In this exercise we ask at which biaxial strain in the (001) plane the volume per atom of Ni2SiGe (Pmm2) reaches 11.943 Å³, within 0.020 Å³. We answer it with PBEsol calculations in GPAW. For this exercise, a calculation can be done at -1, 0, +1 and +2 %, but not in between or beyond these values.

We start at 0 %. The result is 12.101 Å³. So far the result is too high. Here it helps that stretching a crystal usually gives it more volume. Following that, we move to -1 %, which gives 11.938 Å³. The run at -1 % gives 11.938 Å³, which meets the target of 11.943 Å³. In all, the search needed two runs.